Control of lattice parameter a in Sc6InN7 (R-3m) by pressure

For Sc6InN7 (R-3m), the pressure is varied until the calculated lattice parameter a equals 3.1685 Å within 0.0010 Å. All runs use PBEsol in VASP 6.6.1. Calculations are available only at the following settings: 0, 2, 4 and 6 GPa.

A first calculation at 0 GPa yields 3.1881 Å. At this stage the result is too high. It is known that pressure usually shortens the lattice parameters. The search therefore moves to 4 GPa, where the value is 3.1689 Å. The result is close enough to the target, and the search stops after two runs.